To find the strain along [001] under uniaxial stress at which Ca3Pb (Cu3Au type) attains a transverse strain of -0.33 %, within 0.04 %, we performed a series of PBE calculations with SIESTA 5.4.2. Since runs are possible only at -1.6, -0.8, +0.8 and +1.6 %, the answer is restricted to these values.

Starting at -1.6 %, we obtain 0.43 %. It is known that a crystal that is stretched in one direction usually shrinks across it. As the current result was too high, this pointed to -0.8 % as the next setting, and the run there gave 0.20 %. A straight line through the last two results reaches the target at about +1.04 %. The nearest available setting is +0.8 %, which gives -0.18 %. Drawing a straight line through the last two points suggests that the target is reached at roughly +1.43 %. At the nearest available setting, +1.6 %, the calculation yields -0.34 %. The result is thus within the tolerance, and the search concluded after four runs in total.